Here we have 12 crystals of four elements, and we look for one with a band gap of 2.84 eV, within 0.06 eV. The band gap is calculated for one candidate at a time with PBE in GPAW. Earlier calculations give us the formation energy of every candidate, listed here:

```
candidate           formation energy (eV/atom)
Cs2RbSn3I9 (P-3m1)                       −1.06
Al4NiCu2Ir (Pmmm)                        −0.49
Rb2K2Se3S3 (Cm)                          −0.79
Ni4SiGeO8 (F-43m)                        −1.26
Cs3Rb3Br2O2 (Fmmm)                       −1.29
Al2GaAsP2 (I-4m2)                        −0.50
Mg4CuBi2Sb3 (Pm)                         −0.07
NaGaTeSe (P4/mmm)                        −0.35
HfZnTl2S4 (C2/m)                         −0.87
Hf2TiGeO8 (P-42m)                        −2.86
MnZnPI (P3m1)                            −0.06
ZnW6SiS6 (P-6)                           −0.14
```

To choose well, we use what earlier results show for crystals of four elements, namely that a higher formation energy mostly comes with a smaller band gap.

1. The first candidate is NaGaTeSe, which gives 0.00 eV.
2. We are below the target, which points to a lower formation energy. The next candidate is Cs3Rb3Br2O2, with a formation energy of −1.29 eV/atom, and it gives 0.28 eV.
3. Since the result is too low, the next candidate should have a lower formation energy. We take Hf2TiGeO8 (−2.86 eV/atom) and get 2.86 eV.

This crystal meets the target of 2.84 eV, so no more candidates need to be checked. In total the search took three runs.